This section determines the pressure required for SrZrAl2O6 (R32) to reach a minimum direct gap of 4.051 eV within 0.005 eV. All runs were performed in VASP 6.6.1 at the LAK level. The geometries were taken from an earlier relaxation with PBE. No settings other than 0, 3, 6 and 12 GPa are accessible in the calculations.

The first run, at 0 GPa, gave 4.037 eV. A value that was too low was obtained with the first run, which used an extreme setting. Settings on one side only are left to be tried. 6 GPa was run next and yielded 4.087 eV.

From a straight line through the last two points, the target is expected at approximately 1.7 GPa, so the nearest available setting, 3 GPa, was used next, giving 4.064 eV. No setting meets the target. The target of 4.051 eV lies between the results for the neighbouring settings 0 GPa and 3 GPa, but neither is within the tolerance. The closest result, 4.064 eV, was obtained with 3 GPa. Linear interpolation between the two results reaches the target at about 1.6 GPa.